Which of 13 crystals that contain zinc has a maximum zone-centre phonon frequency without LO shift of 168.7 cm⁻¹, within 20.0 cm⁻¹? The maximum zone-centre phonon frequency without LO shift is calculated with PET-MAD-S 1.6 in UPET 0.3.1, one candidate at a time.

Each candidate's volume per atom is available from earlier work, summarised here:

```
candidate       structure  volume per atom (Å³)
ZnCd4Se5             Imm2                 27.50
ZnSiAsP               R3m                 20.40
ZnSnTeSe             P3m1                 33.11
Zn2Si        antifluorite                 16.88
HgZnTe2              P3m1                 31.92
ZnSnN2                R3m                 13.56
ZnO           zinc blende                 11.79
Zn3Cd3C2S2           Cmm2                 17.54
ZnSnN2               Ima2                 16.89
Zn4SnS5             I-4m2                 21.80
ZnSn2Pb3Se6          P4mm                 27.57
ZnCd3SeS3              Pm                 24.64
Zn3CdF8             Pm-3m                 11.02
```

In earlier results for crystals that contain zinc, a lower maximum zone-centre phonon frequency without LO shift mostly came with a larger volume per atom, so the volume per atom serves as a guide. For the first candidate, ZnCd3SeS3, the calculated maximum zone-centre phonon frequency without LO shift is 303.5 cm⁻¹. The result is above the target. Moving to a larger volume per atom, we try ZnCd4Se5 (27.50 Å³), which gives 208.1 cm⁻¹. Using a linear estimate, a volume per atom of about 28.68 Å³ should hit the target. The best match left is ZnSn2Pb3Se6, with 27.57 Å³, and its result is 208.0 cm⁻¹. Too high, so the next pick has a larger volume per atom. That is HgZnTe2, at 31.92 Å³, and it comes out at 172.7 cm⁻¹. This crystal fits the target, and the search ends here.